Search over 10 crystals that contain silicon for a formation energy of -3.01 eV/atom within 0.10 eV/atom. Method: MACE-MPA-0 in MACE, one candidate per run.

From earlier calculations, the candidates have the following volumes per atom.

```
candidate   structure  volume per atom (Å³)
ZrCo2Si2       I4/mmm                13.577
BaSi4          I4/mmm                21.548
Ni2SiGe        P2_1/m                12.894
TaWSi2         P4/mmm                15.714
W2MoSi6        I4/mmm                13.525
SiGe2Sn          Pmm2                25.177
ZrSi2GeO8        P3m1                21.491
Al2SiO5          Cmcm                 9.483
ZrVSiC            R3m                13.800
TaW2Si4Ge2         Cm                14.319
```

For crystals that contain silicon, earlier results link a larger volume per atom mostly to a higher formation energy. The next candidate is picked accordingly.

The first run, for BaSi4, gives -0.11 eV/atom.

The result is too high. Al2SiO5, with the smaller volume per atom of 9.483 Å³, follows and gives -3.00 eV/atom.

So this crystal is the one sought.